The aim is to find the strain along [010] under uniaxial stress at which the transverse strain of Ba2SI2 (Ibam) equals 1.4 % to within 0.1 %. Calculations were performed with PBE in VASP 6.6.1. Within this data set, the setting takes the values -3, -1.5, +1.5 and +3 % only.

A first run was made at +1.5 %. It gives -0.6 %.

It is known that a crystal that is stretched in one direction usually shrinks across it. As the value so far is too low, the next run used -3 % and yielded 1.4 %.

This value lies within the tolerance of the target, and the search stops here.